The question here is which share of Ba replaced by Pb gives BaTe (rock salt) a Young's modulus of 47 GPa, within 1 GPa, and we settled it with PET-OMAD-S calculations in UPET. Calculations are available only at 0, 25, 75 and 100 %, so the answer is limited to these settings.

Starting at 25 %, we obtain 41 GPa. As the result is too low and the direction is not yet known, a second run at 100 % followed, giving 51 GPa.

From a straight line through the two latest points, the target should lie at about 70 %. The closest setting, 75 %, gives 47 GPa. That is close enough to the target, 47 GPa, and the search stops here after three runs.